The aim here is to find which of 9 crystals of space group P-43m that contain sulfur has a minimum optical phonon frequency of 93 cm⁻¹ within 2 cm⁻¹, calculating the minimum optical phonon frequency with PBEsol in VASP 6.6.1 for one candidate at a time. For each candidate, the volume per atom is already known from previous calculations and is shown below.

| candidate | volume per atom (Å³) |
|---|---|
| VCu3S4 | 18.83 |
| Mg4Se3S | 25.20 |
| Rb4SnS4 | 33.03 |
| Li3NbS4 | 27.15 |
| Na3CaYS4 | 26.70 |
| NbCu3S4 | 19.96 |
| K4SnS4 | 29.82 |
| Cs4SnS4 | 36.90 |
| TaAu3S4 | 25.17 |

The choice of candidates was guided by a trend seen earlier for crystals of space group P-43m that contain sulfur: where the volume per atom is larger, the minimum optical phonon frequency is mostly lower. For K4SnS4, the first candidate, the calculated minimum optical phonon frequency is 45 cm⁻¹. Since the result lies below the target, the next candidate has a smaller volume per atom. It is NbCu3S4, at 19.96 Å³, and it gives 92 cm⁻¹. That matches 93 cm⁻¹ within the tolerance, so this crystal is the one being looked for.